Finding a crystal with a chosen band gap among crystals that contain nitrogen

Which of 10 crystals that contain nitrogen has a band gap of 2.79 eV, within 0.10 eV? To find out, the band gap was calculated for one candidate after another with G0W0@PBEsol in VASP 6.6.1. Before these calculations, the structures were relaxed using a different method, PBEsol. The following table lists the known mean atomic mass of each candidate.

| candidate | structure | mean atomic mass (u) |
|---|---|---|
| GaAlN2 | R3m | 31 |
| YGaN2 | P3m1 | 47 |
| ScB3N4 | P-43m | 17 |
| ScBN2 | P3m1 | 21 |
| Al2GaN3 | I-4m2 | 28 |
| AlGaB2N4 | Amm2 | 22 |
| Zr2N2O | I4/mmm | 45 |
| GaAlN2 | R-3m | 31 |
| ZnGeN2 | R-3m | 42 |
| YAlN2 | P3m1 | 36 |

For crystals that contain nitrogen, earlier results suggest that a higher mean atomic mass usually goes with a smaller band gap. This trend helped to decide which candidate to try next.

I began with AlGaB2N4, which gives 4.43 eV. Since the result is too high, I moved to ZnGeN2, whose mean atomic mass is higher at 42 u, and this gives 1.72 eV. Based on a straight line through the last two results, the mean atomic mass needed is about 34 u. The closest remaining candidate is YAlN2 (36 u), giving 2.73 eV. This meets the target: YAlN2 gives 2.73 eV, after three runs altogether.